Among 13 crystals of three elements, we look for one whose minimum direct gap equals 3.10 eV, within 0.20 eV, calculating one candidate after another with HSE06 in VASP. A relaxation with PBE precedes these calculations and supplies the crystal structures.

The table below lists the known mean atomic mass for every candidate.

```
candidate	structure	mean atomic mass (u)
La3YO6	Pm	60.2
Ge5Te4S	I4/mmm	90.6
Al4As3P	Pmm2	45.5
Ga2InAs3	P6_3mc	79.8
CuSbSe2	Pnma	85.8
Al3SbAs2	Imm2	58.8
AgPO3	Fd-3m	37.4
MgZn2O3	Cmc2_1	33.8
TaFeSb	half-Heusler	119.5
Cd2AsI	P3m1	106.7
K2PtH6	Fm-3m	31.0
KYS2	R-3m	48.0
NaCuCl2	P3m1	39.4
```

Among crystals of three elements, a higher mean atomic mass mostly goes with a smaller minimum direct gap, according to earlier results. The search uses this to choose among the candidates. First, we calculate Al3SbAs2 and obtain 1.86 eV. The result lies below the target. We move to a lower mean atomic mass and take AgPO3 (37.4 u), which yields 2.20 eV. Too low, so we turn to K2PtH6, whose mean atomic mass of 31.0 u is lower. It gives 5.18 eV. The last two results suggest, by a linear estimate, a mean atomic mass of about 35.5 u, so the next candidate is MgZn2O3 (33.8 u). Its result is 3.17 eV. This meets the target of 3.10 eV, and the search stops after four runs.